Searching crystals of three elements for a wanted density

The question was which of 8 crystals of three elements had a density of 2.486 g/cm³, within 0.100 g/cm³. We calculated the density one candidate at a time, with PBE in the unnamed code. The mean atomic mass was already known for every candidate. It is listed below.

| candidate | mean atomic mass (u) |
|---|---|
| Sn2Sb2Te (P6/mmm) | 122 |
| Mg3Cd2Te5 (R3m) | 94 |
| Mg3CdS2 (P-3m1) | 42 |
| CdHg3Se4 (I-42m) | 129 |
| Al3WB2 (P4/mmm) | 48 |
| MgSi2N2 (Cmmm) | 22 |
| CaZrSe3 (I4/mcm) | 74 |
| Ga2BSb3 (P4/mmm) | 86 |

We relied on a trend seen in crystals of three elements. Where the mean atomic mass was higher, the density was mostly higher too. The next candidate was picked on that basis.

We started with Mg3Cd2Te5. It gave 4.416 g/cm³. This was too high. We picked Al3WB2, with a lower mean atomic mass of 48 u. The result was 5.529 g/cm³. Al3WB2 moved the result away from the target, contrary to the rule. Other things besides mean atomic mass mattered. The search went on. Because the last value is too high, the next candidate should have a lower mean atomic mass. MgSi2N2, at 22 u, is chosen and yields 2.441 g/cm³. The crystal matched the target. We stopped here.